### Screening of crystals that contain caesium for a target volume per atom

Which of 13 crystals that contain caesium has a volume per atom of 25.55 Å³, within 2.00 Å³, is determined by calculating the volume per atom for one candidate at a time with PBE in VASP 6.6.1. Values of mean atomic mass, already known, are tabulated for the candidates below.

```
candidate,structure,mean atomic mass (u)
CsRuSe3,cubic perovskite,94.18
CsBi3,I4/mmm,189.96
Cs3H,Pm-3n,99.93
CsHf,CsCl type,155.70
CsBH3,cubic perovskite,29.35
CsNi,P6_3/mmc,95.80
CsAg2,P6/mmm,116.22
CsSi3,P-3m1,54.29
CsNaP2,P4/mmm,54.46
CsNi2,I4/mmm,83.43
CsBaPd4,F-43m,115.99
CsC2,P3_121,52.31
CsTaSb2,P6_3/mmc,139.34
```

Among crystals that contain caesium, a higher mean atomic mass has mostly gone with a larger volume per atom in earlier results. The choice of candidate is guided by this. The volume per atom of CsAg2, taken first, comes out as 37.09 Å³. A lower mean atomic mass is sought because the last value is too high. The candidate CsNi2 (83.43 u) is taken and gives 22.64 Å³. A straight line through the last two results puts the target at a mean atomic mass of about 90.03 u. Of the remaining candidates, CsRuSe3 comes nearest (94.18 u) and gives 26.63 Å³. The crystal sought is thereby found, and no further candidates are examined.